The task is to find the pressure that brings the lattice parameter a of TiAl (P4/mmm) to 2.7722 Å, within 0.0030 Å. Each run is a calculation with vdW-DF-cx in VASP 6.6.1. Runs are possible only at the settings 0, 2, 4, 6 and 8 GPa.

At 0 GPa, the calculation gives 2.8030 Å.
The value so far is too high. We know that pressure usually shortens the lattice parameters. This tells us which side to search. The next setting is 4 GPa, and it gives 2.7742 Å.
That is close enough to 2.7722 Å. No further run is needed.